The task is to find, among 11 crystals of four elements, the one with a longitudinal speed of sound of 7.48 km/s within 0.10 km/s. Calculations with MACE-MPA-0 in MACE treat the candidates one by one. The table below gives the known mean atomic mass for all candidates.

| candidate | mean atomic mass (u) |
|---|---|
| GaCd2CuTe4 (Cm) | 108.56 |
| SrPtTeO6 (P312) | 56.25 |
| Sc2TaNbO8 (C222) | 40.98 |
| NbVCN (P3m1) | 42.47 |
| GaInAg2O4 (C2/m) | 58.03 |
| KHf2TiO6 (Fm-3m) | 53.99 |
| Mg6TeSeO12 (R-3) | 27.22 |
| CrCoTeSe (P3m1) | 79.38 |
| Ge3SnTeSe3 (P4/mmm) | 87.64 |
| TaNbAl2O8 (Immm) | 37.98 |
| ScAlCu2O4 (P-3m1) | 32.88 |

Earlier results for crystals of four elements show that those with a higher mean atomic mass mostly have a lower longitudinal speed of sound. This guides the choice of candidates.

The first candidate is CrCoTeSe. Its longitudinal speed of sound is 3.90 km/s. Too low. A candidate with a lower mean atomic mass follows, namely Mg6TeSeO12 at 27.22 u, and yields 7.42 km/s. This crystal is the one the search looks for, so the search stops here.